### Biaxial strain in the (10-10) plane required for a chosen volume per atom in ZnAu5Pt6 (P-6m2)

The aim is to find the biaxial strain in the (10-10) plane at which ZnAu5Pt6 (P-6m2) has a volume per atom of 15.95 Å³ to within 0.03 Å³, using PBEsol in VASP 6.6.1. We can carry out calculations at -1.6, -0.8, 0, +0.8 and +1.6 %, and at no other settings.

The first run, at −1.6 %, gives 15.43 Å³.

Stretching a crystal usually gives it more volume, as is well established. With the value too low, the search moves to 0 % and obtains 15.68 Å³.

Drawing a straight line through the last two results suggests about +1.73 %. The nearest setting we can use is +1.6 %, giving 15.96 Å³.

That falls within the tolerance, which ends the search after three runs.